Among 13 films that contain aluminium, one with a band gap of 1.99 eV within 0.08 eV is sought. PBE calculations in VASP, one candidate at a time.

The mean nearest-neighbour distance of the candidates, from earlier calculations:

```
candidate,crystal structure,film,mean nearest-neighbour distance (Å)
LaAl3Cu(100),I4mm,8.6 Å,2.63
ScAl2GaN4(110),P4mm,10.7 Å,2.02
AlAs(110),zinc blende,4.1 Å,2.41
AlCu(10-10),R-3m,5.6 Å,2.52
Al2Pt(110),antifluorite,12.6 Å,2.54
Al4SbAs3(010),Cm,4.1 Å,2.45
Sc5AlN6(100),C2/m,14.2 Å,2.13
Al2Ga2BiSbP2(11-20),–,"8 Å, Bi at the surface",2.45
La2ScAlO6(11-20),R-3,11.2 Å,2.02
SrZnAlSi2(11-20),P3m1,6.2 Å,2.56
Al2Pd3Pt(001),–,"7 Å, Pt at the surface",2.53
Ti2AlC(10-10),P6_3/mmc,13.3 Å,2.27
Al3Ga2As5(100),Imm2,6.1 Å,2.47
```

For films that contain aluminium, earlier results link a larger mean nearest-neighbour distance mostly to a smaller band gap. The choice of candidates follows this. First candidate: La2ScAlO6(11-20), 3.80 eV. The result is too high, which points to a larger mean nearest-neighbour distance. The next candidate is therefore AlAs(110), with a mean nearest-neighbour distance of 2.41 Å, and it gives 1.95 eV. Close enough to 1.99 eV, so this is the crystal sought.